The question here is at which share of Ni replaced by Pt the lattice parameter a of FeNi3 (Cu3Au type) reaches 3.6171 Å, within 0.0200 Å. We answer it with calculations using PBEsol in the unnamed plane-wave code. Results can be looked up for the settings 0, 33.3, 83.3 and 100 %, but not for any intermediate setting.

At 0 %, the first run gives 3.4882 Å. With the first run at the edge of the range and its value too low, there is just one direction left. We continue with 33.3 % and obtain 3.6298 Å. That is close enough to the target of 3.6171 Å, and the search ends after two runs. Interpolation between the runs places an exact 3.6171 Å at about 30.3 %.